# Adjusting biaxial strain in the (0001) plane to set the density of AlCuO2 (R-3m)

Target: a density of 5.334 g/cm³ (tolerance 0.020 g/cm³) for AlCuO2 (R-3m), adjusted through the biaxial strain in the (0001) plane. Method: PET-OMAD-S, UPET 0.3.1. Within this data set, the setting takes the values -2.4, -1.2, 0, +1.2 and +2.4 % only.

A first run was made at 0 %. It gives 5.127 g/cm³.

The result is too low. The side of the next step is fixed by the fact that stretching a crystal usually lowers its density, and the run at −2.4 % gave 5.342 g/cm³.

This is within the tolerance, and the search ends after two runs.